# The band gap across crystals that contain lutetium and the search for a target value

The question: which of 11 crystals that contain lutetium has a band gap of 3.154 eV, within 0.200 eV? The band gap is calculated with WC in FLEUR, one candidate at a time. Structure relaxation was done separately, with PBE. The candidates and their known mean atomic mass:

\begin{tabular}{lr}
\hline
candidate & mean atomic mass (u) \\
\hline
BaLuAl4Ge4 (P2/m) & 71.1 \\
Lu2O3 (R-3c) & 79.6 \\
Lu2AlGaO6 (R3) & 54.3 \\
RbLuSe2 (R-3m) & 104.6 \\
La2LuYO6 (Pm) & 63.8 \\
Lu2Ga3In3 (Pmm2) & 112.9 \\
LuBi (rock salt) & 192.0 \\
LuAlO3 (R3c) & 50.0 \\
Lu2ZnS4 (spinel) & 77.7 \\
LaLuAl2O6 (I-42m) & 46.4 \\
LuAu2 (I4/mmm) & 189.6 \\
\hline
\end{tabular}

Earlier results on crystals that contain lutetium help here. Where the mean atomic mass is higher, the band gap is mostly smaller. The next candidate is chosen on this basis.

We start with Lu2Ga3In3. The result is 0.000 eV.

We are below the target. We pick a crystal with a lower mean atomic mass. That is LaLuAl2O6, with 46.4 u, and it gives 3.834 eV.

Drawing a straight line through the last two results gives about 58.2 u for the mean atomic mass. Of those left, Lu2AlGaO6 (54.3 u) is nearest: 3.210 eV.

This is the crystal we were looking for. Its result matches the target, 3.154 eV.